For PtS (rock salt), the question is which share of S replaced by Se gives a density of 12.408 g/cm³, to within 0.020 g/cm³. It is answered with PBEsol calculations in SIESTA. Only the following settings can be calculated: 0, 25, 50, 75 and 100 %.

At 100 %, the first result is 12.665 g/cm³. An extreme setting was tried first and gave too high a value. The remaining options all lie on one side, so 50 % comes next: 12.397 g/cm³. That meets the target of 12.408 g/cm³ within the tolerance, and the search stops after two runs. By interpolation between the runs, the setting for exactly 12.408 g/cm³ is about 52.1 %.